Calculations with PBEsol in VASP are used to identify, among 9 crystals that contain ruthenium, a crystal with a bulk modulus of 160.1 GPa, within 4.0 GPa. Candidates are taken one at a time. The formation energy of each candidate, known from earlier calculations, is listed in the following table.

| candidate | formation energy (eV/atom) |
|---|---|
| Ni2RuSi6 (P-3m1) | -0.435 |
| ZnIrRuSn (P4mm) | -0.081 |
| RhRu (P-3m1) | -0.012 |
| NiRuSi4 (P4/mmm) | -0.431 |
| AuRu (WC type) | 0.515 |
| Ru2P (antifluorite) | -0.333 |
| SrHfRu4Si4 (C2/m) | -0.674 |
| Al2Ru (Fddd) | -0.693 |
| NiRuSiGe (P2_1) | -0.485 |

In selecting candidates, use was made of the observation that crystals that contain ruthenium with a higher formation energy mostly have a higher bulk modulus, according to earlier results. Starting with ZnIrRuSn, the calculated value is 213.3 GPa. This result is too high, so a crystal with a lower formation energy is taken next: Ni2RuSi6, with -0.435 eV/atom. It gives 162.4 GPa. Its value lies within the tolerance, and it is thus the crystal sought.